### Determination of the biaxial strain in the (110) plane at which MoSi2 (I4/mmm) attains a specified volume per atom

At which biaxial strain in the (110) plane does the volume per atom of MoSi2 (I4/mmm) come to 13.76 Å³, to within 0.05 Å³? This is answered here by PBE calculations using Quantum ESPRESSO. Calculations are available only at the settings -2, -1, 0, +1 and +2 %.

A first calculation is made at 0 %, with the result 13.56 Å³. The current value being too low, the next setting is taken on the side indicated by the fact that stretching a crystal usually gives it more volume. At +2 %, 14.02 Å³ is found.

A straight line through the last two runs reaches the target at about +0.9 %. The nearest available setting, +1 %, gives 13.79 Å³. The target of 13.76 Å³ is thus reached within the tolerance, and the search ends here.